Calculations with PBEsol in GPAW are used to determine the pressure at which KTi2BiO6 (P4/mmm) attains a mean nearest-neighbour distance of 2.067 Å, to within 0.003 Å. It should be kept in mind that the available settings are restricted to 0, 2.5, 5 and 10 GPa, and no calculation can be performed between or beyond them.

At 2.5 GPa, the starting point, the result is 2.082 Å.
It is known that pressure usually brings the atoms closer together. With the current value too high, this fixes the side on which the search must continue, and the run with 10 GPa returned 2.057 Å.
The last two runs, joined by a straight line, suggest that the target is reached at about 7.0 GPa. We therefore take 5 GPa, the nearest setting, and obtain 2.073 Å.
The search therefore stops here. The target value 2.067 Å lies between the results for the adjacent settings 5 GPa and 10 GPa, but both miss it by more than the tolerance allows. The better of the two is 5 GPa, with 2.073 Å, while a straight line through both results meets the target at approximately 6.9 GPa.